## Finding a crystal with a chosen formation energy among crystals that contain scandium

Which of 13 crystals that contain scandium has a formation energy of -0.8230 eV/atom, within 0.1000 eV/atom? To find out, the formation energy was calculated for one candidate after another with PBE in VASP. Below is a table of the candidates with their mean atomic mass, which is already known.

```
candidate            mean atomic mass (u)
YSc3Ga2N6 (Pmm2)                       37
ScIn2N3 (Cmc2_1)                       53
Y2Sc3Al3N8 (Pmm2)                      32
Sc2Ni3Ge5 (Ibam)                       63
Sc2MnNi20C6 (Fm-3m)                    48
ScZr4In5Fe5 (R3m)                      84
Sc2GaN3 (Immm)                         34
ScTaRu2Si2 (Pmn2_1)                    81
Sc2GaInN4 (I4/mmm)                     41
LaScAl2O6 (P3m1)                       33
Sc2CoRuO6 (C2/m)                       35
Lu3Sc2N5 (R-3m)                        68
LuSc2AlO6 (P4/mmm)                     39
```

Among crystals that contain scandium, previous results show that the formation energy is mostly higher where the mean atomic mass is higher, so the choice was guided by the mean atomic mass.

The calculation for YSc3Ga2N6, the first candidate, gives -1.1513 eV/atom. As this is too low, a crystal with a higher mean atomic mass was needed, and Sc2GaInN4, at 41 u, gives -0.7987 eV/atom. This is close enough to -0.8230 eV/atom to meet the tolerance, so this crystal is the one that was wanted.